Here the biaxial strain in the (0001) plane serves as the setting to be tuned. The goal is a band gap of 0.959 eV for Al2InN3 (P3m1), within 0.010 eV, as calculated with PBEsol in Quantum ESPRESSO. Only the settings -3, -1.5, 0, +1.5 and +3 % are accessible in the calculations.

A first calculation is made at 0 %. It yields 1.139 eV.

Since the value is too high and one run gives no direction, the next run is at +1.5 %. It yields 1.180 eV.

The last step went the wrong way. The next run is at -1.5 %, on the other side. It gives 1.065 eV.

A straight line through the last two runs reaches the target at about -4.3 %. The nearest available setting is -3 %, which gives 0.953 eV.

This value is within the tolerance. The search ends after four runs.

All runs are collected in the following table. They appear in the order in which they were carried out.

```
strain (%),band gap (eV)
0,1.139
1.5,1.180
-1.5,1.065
-3,0.953
```